Target: an in-plane stress of -2.494 GPa for KLaTiO4 (P4/nmm), within 0.200 GPa. Setting: biaxial strain in the (001) plane. Method: SevenNet-0 in SevenNet 0.13.0. Calculations are available only at -1.6, -0.8, +0.8 and +1.6 %.

The search begins at -0.8 %, with a result of -1.176 GPa.

The current result is too high. It is known that more stretching needs more tensile stress. The search therefore moves to -1.6 %, which gives -2.407 GPa.

The target is reached within the tolerance. In total, two runs were made.